Here is the question. At which thickness of a film with (010) faces does the band gap of Li2AgCl3 (Immm) reach 2.770 eV, within 0.020 eV? We answer it with PBEsol calculations in GPAW. Nothing between the listed points is computed. The available settings are 5.2, 7.9, 10.5 and 13.1 Å.

The search begins at 5.2 Å, which gives 3.099 eV. With the extreme setting yielding an excessive value in the first run, the remaining candidates all lie on a single side. The subsequent calculation at 7.9 Å returns 2.963 eV. That step went the right way, but not far enough. So we go further, to 13.1 Å. It gives 2.769 eV. This is close enough to 2.770 eV. We are done, after three runs.